The aim is the strain along [001] under uniaxial stress giving Fe2Ni3Pt3 (P4mm) a density of 14.796 g/cm³, within 0.005 g/cm³, found by EAM calculations in LAMMPS. The runs are restricted to -2, -1, 0, +1 and +2 %.

Run one, at 0 %, gives 14.845 g/cm³. It is known that stretching a crystal usually lowers its density. As the value obtained so far is too high, +2 % is chosen next and yields 14.797 g/cm³. The result matches the target of 14.796 g/cm³ within the tolerance, so the search ends after two runs.